The question here is at which share of O replaced by P the gap between filled and empty levels of CO2 (Ima2) comes to 1.23 eV, to within 0.10 eV. Calculations with PBEsol in VASP 6.6.1 are used to find it. Calculations can be run only at the settings 0, 4.17, 6.25 and 12.5 %.

A first run at 12.5 % gives a value of 0.93 eV. Since the first run sat at an extreme setting and gave too low a value, only one direction is left to search. The next run used 6.25 %. It gave 1.04 eV. Since the last step went the right way without going far enough, we take 4.17 %, further along. It yields 1.29 eV. With this, the target of 1.23 eV is met within the tolerance, and we stop. Between the runs, a value of exactly 1.23 eV would be expected at roughly 4.67 %.